Among 15 crystals of three elements, we look for a formation energy of -1.263 eV/atom within 0.100 eV/atom. Candidates are run one after another, with HSE06 in VASP.

The table lists the volume per atom of each candidate from earlier calculations.

| candidate | structure | volume per atom (Å³) |
|---|---|---|
| SrCa2Te3 | C2/c | 34.187 |
| CaSnO3 | R-3 | 13.418 |
| TiGeO4 | I-4m2 | 10.922 |
| TaNbC2 | P-6m2 | 10.976 |
| LaLuO3 | Pnma | 14.662 |
| Al5InSb6 | P3m1 | 30.251 |
| Cs2Pb2O3 | R-3m | 27.780 |
| TaGaO4 | P2/c | 10.623 |
| MgVO2 | C2/m | 9.607 |
| MgZnS2 | P3m1 | 21.304 |
| ZnSiP2 | I-42d | 19.049 |
| Ca2MgO3 | P-3m1 | 12.330 |
| ZnGeO3 | R-3 | 9.918 |
| In2CdO4 | spinel | 13.953 |
| Cd4SeS3 | Cm | 26.400 |

For crystals of three elements, those with a larger volume per atom mostly have a higher formation energy. We use this to choose the next candidate.

1. We calculate TiGeO4 first and get -2.455 eV/atom.
2. That falls short. A larger volume per atom should help, so we take MgZnS2 with 21.304 Å³. It yields -1.234 eV/atom.

The result meets the target of -1.263 eV/atom, so this is our crystal.